The target is a transverse strain of 0.13 % for BP (P6_3/mmc), with a tolerance of 0.02 %. We vary the strain along [1-100] under uniaxial stress and compute each setting with GFN1-xTB in tblite. The setup permits runs at -1, -0.5, +0.5 and +1 %. No intermediate or further settings enter the calculation.

We start at +0.5 % and obtain −0.09 %. So far the value is too low. We know that a crystal that is stretched in one direction usually shrinks across it. The next run therefore uses −1 % and returns 0.25 %. From a linear estimate through the last two points, the target lies at about −0.47 %. At the nearest setting, −0.5 %, we find 0.13 %. The target is met at −0.5 %, with 0.13 %. In total we use three runs.